The aim is to identify, among 10 crystals of three elements, a crystal whose minimum direct gap is 2.12 eV within 0.10 eV. Calculations with PBEsol in SIESTA 5.4.2 are performed on one candidate at a time. The volumes per atom of the candidates are known from previous calculations and are given below.

| candidate | volume per atom (Å³) |
|---|---|
| Cd4Te3Se (R3m) | 32.85 |
| CdPbSe2 (P3m1) | 33.23 |
| NaNbO3 (R3m) | 12.42 |
| ZnSn2O3 (C2/m) | 16.36 |
| NaScF4 (R-3m) | 12.11 |
| HfAlAu (half-Heusler) | 20.06 |
| Al4GaAs5 (Cm) | 23.31 |
| SiSnC2 (R3m) | 13.27 |
| LaNbO4 (I4_1/a) | 13.87 |
| NaLi2P (Heusler) | 15.19 |

The choice of candidates rests on earlier findings for crystals of three elements, according to which their volumes per atom and minimum direct gaps mostly vary in opposite directions.

1. The initial candidate, NaScF4, gives a value of 6.28 eV.
2. This result is too high, so a crystal with a larger volume per atom is taken next: Cd4Te3Se, whose volume per atom is 32.85 Å³. It gives 0.38 eV.
3. The value lies below the target. The next candidate is therefore Al4GaAs5, with a smaller volume per atom of 23.31 Å³, and its calculation yields 1.56 eV.
4. Joining the last two results by a straight line indicates a volume per atom of roughly 18.78 Å³ for the target. The nearest remaining candidate is HfAlAu (20.06 Å³), which gives 0.64 eV.
5. Against the expectation from the rule of thumb, HfAlAu gives a value further from the target. The volume per atom is therefore not the sole factor, and the search proceeds. Since the value falls short of the target, the search turns to a crystal with a smaller volume per atom, namely SiSnC2 (13.27 Å³). The result is 2.09 eV.

The value lies within the tolerance of the target, and the crystal sought has been identified after five runs.